### Finding the biaxial strain in the (001) plane at which Mg3ZnO4 (C2/m) has the desired mean nearest-neighbour distance

The aim is to find the biaxial strain in the (001) plane at which the mean nearest-neighbour distance of Mg3ZnO4 (C2/m) comes to 2.06 Å, within 0.01 Å. Calculations with PBEsol in VASP 6.6.1 are used for this. The runs are restricted to the settings -3.6, -2.4, -1.2 and 0 %. Intermediate values cannot be computed.

The first run, at 0 %, gives 2.10 Å.

The value obtained is too high. Physically, stretching a crystal usually moves its atoms apart. The search accordingly proceeds to −2.4 %, with a result of 2.06 Å.

This is within the tolerance, and the search ends here.